# Screening crystals of space group R3m for a target band gap

Among 8 crystals of space group R3m, a crystal with a band gap of 0.905 eV, within 0.050 eV, was sought. Candidates were calculated one after another with PBE+rVV10L in VASP.

Before the search, the volume per atom of every candidate was available from earlier work, and these values were tabulated as follows.

```
candidate  volume per atom (Å³)
MoSe2                    20.845
In2SbAs                  32.460
GaAlP2                   20.674
AlBAsN                   12.573
GaAlAs2                  23.402
WS2                      18.333
MoSeS                    19.380
GaAlN2                   11.121
```

Among crystals of space group R3m, earlier results had shown that a larger volume per atom was mostly accompanied by a smaller band gap. I used this to choose the next candidate.

The first candidate was In2SbAs, whose band gap came out as 0.000 eV.

To bring the value up, the search moved to a smaller volume per atom: GaAlAs2, with 23.402 Å³, gave 0.712 eV.

Based on a linear estimate from the last two results, the target corresponded to a volume per atom of about 20.947 Å³. Next came MoSe2, the nearest remaining candidate (20.845 Å³), which gave 0.905 eV.

With this result the crystal being looked for had been found, after three runs.